# Tuning the density of NbCu3S4 (P-43m) by varying the biaxial strain in the (001) plane

This section finds the biaxial strain in the (001) plane that gives NbCu3S4 (P-43m) a density of 4.28 g/cm³, within 0.01 g/cm³. All runs used LDA as implemented in GPAW 26.7.0. Only -1.2, 0, +1.2 and +2.4 % are available as settings for the runs.

A first calculation at 0 % yields 4.46 g/cm³. The current result is too high. Because stretching a crystal usually lowers its density, the search moved to +2.4 %, which gave 4.28 g/cm³. The search stops here, since the result matches 4.28 g/cm³ within the tolerance.